The goal is a density of states near the Fermi level of 0.383 states/eV per atom for WSi2 (I4/mmm), within 0.040 states/eV per atom. We look for the thickness of a film with (001) faces that gives it. The runs use PBEsol in VASP 6.6.1. The catch is that runs exist for 3.9, 7.8, 11.7 and 15.6 Å and for nothing in between.

We start at 3.9 Å. The result is 1.146 states/eV per atom.

With the extreme setting yielding an excessive value in the first run, the remaining candidates all lie on a single side. The subsequent calculation at 11.7 Å returns 0.512 states/eV per atom.

The trend is right. We just need more of it, so we run at 15.6 Å. That gives 0.363 states/eV per atom.

This meets the target 0.383 states/eV per atom within the tolerance. No more runs are needed.